The aim is the biaxial strain in its plane at which Hf2Pt2Se3S5 (single layer) has an ionisation energy of 6.228 eV, to within 0.010 eV. Calculations use r2SCAN+rVV10 in VASP. The crystal structures were relaxed beforehand with PBEsol. The choice is limited to 0, +0.75, +1.5 and +3 %, since calculations are possible at these settings and at no others.

A first run at 0 % yields 5.957 eV. The first run used the setting at one end of the range, and its result was too low. Only settings on one side remain, so the next run used +1.5 %, which gave 6.098 eV. Drawing a straight line through the last two results puts the target near +2.88 %. The run at +3 %, the nearest setting, gives 6.226 eV. This is within the tolerance. The search is complete after three runs.

The table below lists every run described above, in the order in which they were made.

\begin{tabular}{lr}
\hline
strain (\%) & ionisation energy (eV) \\
\hline
0 & 5.957 \\
1.5 & 6.098 \\
3 & 6.226 \\
\hline
\end{tabular}